The question was at which biaxial strain in the (11-20) plane the density of BaTiO3 (R3m) would be 5.86 g/cm³, with a tolerance of 0.02 g/cm³. It was answered by runs with r2SCAN in the unnamed code. Only the settings -1.6, -0.8, 0, +0.8 and +1.6 % were open to calculation.

The run at -1.6 % came first and gave 6.10 g/cm³.

It was known that stretching a crystal usually lowers its density. As the value was too high, -0.8 % was chosen next, and it gave 6.02 g/cm³.

The straight line through the two most recent results crossed the target near +0.80 %. At +0.8 %, the nearest available setting, the result was 5.87 g/cm³.

With this value inside the tolerance, the search was complete after three runs.